The task is to find which of 10 crystals of space group Pmn2_1 has an effective hole mass of 2.28 mₑ, to within 0.07 mₑ. The effective hole mass is calculated for one candidate at a time with PBEsol in VASP 6.6.1. For each candidate, the minimum direct gap from previous calculations is tabulated below.

| candidate | minimum direct gap (eV) |
|---|---|
| GaAlP2 | 1.4 |
| LiGaS2 | 1.5 |
| AlGaS3 | 1.4 |
| CsRbPb2I6 | 2.4 |
| TaNbO5 | 2.7 |
| Li3PO4 | 6.1 |
| Zn3WN4 | 2.7 |
| Li2CdSnS4 | 1.9 |
| FePI | 0.8 |
| FeAsCl | 0.4 |

Earlier results for crystals of space group Pmn2_1 show that those with a larger minimum direct gap mostly have a larger effective hole mass. This guides the choice of candidates.

First candidate: Li2CdSnS4, giving an effective hole mass of 0.74 mₑ. The value falls short of the target. We therefore moved to Li3PO4, whose minimum direct gap is larger at 6.1 eV, and obtained 3.13 mₑ. Since the value is too high, the search moves to a smaller minimum direct gap and takes TaNbO5 (2.7 eV), which yields 2.28 mₑ. This is the crystal sought, and the search ends after three runs.